## Screening crystals that contain titanium for a required volume per atom

We look among 11 crystals that contain titanium for one with a volume per atom of 21.6 Å³, to within 0.4 Å³. Each candidate is calculated separately with PBE+D4 in VASP 6.6.1.

The mean atomic mass is already known for every candidate and is listed below.

| candidate | mean atomic mass (u) |
|---|---|
| TiO2 (P4_2/mnm) | 27 |
| TiTe2 (CdI2 type) | 101 |
| TiSi2 (Fddd) | 35 |
| TiS2 (CdI2 type) | 37 |
| BaTiO3 (P4mm) | 47 |
| TiPt3 (Cu3Au type) | 158 |
| TiCo (CsCl type) | 53 |
| TiC (WC type) | 30 |
| TiO2 (rutile) | 27 |
| TiB2 (P6/mmm) | 23 |
| TiO2 (I4_1/amd) | 27 |

Earlier results for crystals that contain titanium show that those with a higher mean atomic mass mostly have a larger volume per atom. We use this to guide the choice of the next candidate.

1. Run 1: TiB2, giving 8.3 Å³.
2. The result falls short, so we pick TiTe2, with a higher mean atomic mass of 101 u. Its result is 25.7 Å³.
3. Since the value is too high, the next choice is TiCo, whose mean atomic mass of 53 u is lower. It yields 12.9 Å³.

Based on the results so far and the rule used to guide the search, the crystal we want should have a mean atomic mass between 53 u and 101 u. None of the remaining untried candidates falls in that range. The closest result was that of TiTe2, at 25.7 Å³.